Which of the 11 crystals that contain platinum has an elastic constant C33 of 125 GPa, to within 10 GPa? Calculations with SevenNet-l3i5 in SevenNet answer this, taking one candidate at a time.

Known formation energy of the candidates (earlier calculations):

<table>
<tr><th>candidate</th><th>structure</th><th>formation energy (eV/atom)</th></tr>
<tr><td>MnFeNi3Pt3</td><td>P-4m2</td><td>−0.1610</td></tr>
<tr><td>Cs4PtRuF12</td><td>P-3m1</td><td>−2.3073</td></tr>
<tr><td>MnNi6Pt</td><td>P4/mmm</td><td>−0.0691</td></tr>
<tr><td>FeCo6Pt</td><td>P4/mmm</td><td>−0.0540</td></tr>
<tr><td>Zr2CuPt</td><td>P4/mmm</td><td>−0.5432</td></tr>
<tr><td>Pt2BC2</td><td>I4/mmm</td><td>0.9494</td></tr>
<tr><td>AlCoAgPt</td><td>P4mm</td><td>−0.1457</td></tr>
<tr><td>HfCoPt6</td><td>P4/mmm</td><td>−0.5887</td></tr>
<tr><td>Pt2Sb</td><td>P4/nmm</td><td>−0.2773</td></tr>
<tr><td>FeNiPt</td><td>P3m1</td><td>0.1404</td></tr>
<tr><td>Ta2CuPt</td><td>P4/mmm</td><td>−0.1946</td></tr>
</table>

Rule from earlier results, limited to crystals that contain platinum: a higher formation energy mostly goes with a higher elastic constant C33. This rule guides the choice.

The first candidate is MnFeNi3Pt3, with an elastic constant C33 of 315 GPa. The value is above the target, which calls for a lower formation energy. HfCoPt6, at −0.5887 eV/atom, gives 313 GPa. The result exceeds the target. The next candidate has a lower formation energy: Cs4PtRuF12 (−2.3073 eV/atom), giving 19 GPa. Outcome after three runs: no match. Expected range of formation energy, from the results and the search rule: −2.3073 eV/atom to −0.5887 eV/atom. Untried candidates in this range: none. Closest result: Cs4PtRuF12, at 19 GPa.